Calculations with optB88-vdW (Quantum ESPRESSO 7.5) are used to find the pressure that brings the minimum direct gap of BaHfGa2O6 (I-42m) to 3.012 eV, within 0.020 eV. Crystal structures were relaxed beforehand with PBEsol. Calculations are available only at the following settings: 0, 1.5, 3, 4.5 and 6 GPa.

The search starts at 1.5 GPa, giving 2.813 eV. The value falls short of the target, and the direction of change is not yet known. A run at 4.5 GPa gives 3.007 eV. This agrees with the target within the tolerance. The search ends after two runs.